Runs with Tersoff in LAMMPS 22 Jul 2025 are used to find the strain along [11-20] under uniaxial stress at which the mean nearest-neighbour distance of SiC (R3m) equals 1.8637 Å within 0.0008 Å. Calculations are available only at the following settings: -3, -2, -1 and 0 %.

A first calculation at 0 % yields 1.8710 Å. The value so far is too high. Since stretching a crystal usually moves its atoms apart, the next run moves to −2 %, which gives 1.8561 Å.

The last two runs, joined by a straight line, point to about −1.0 %. The run at −1 %, the nearest setting, gives 1.8632 Å. With this value inside the tolerance, no further runs are needed.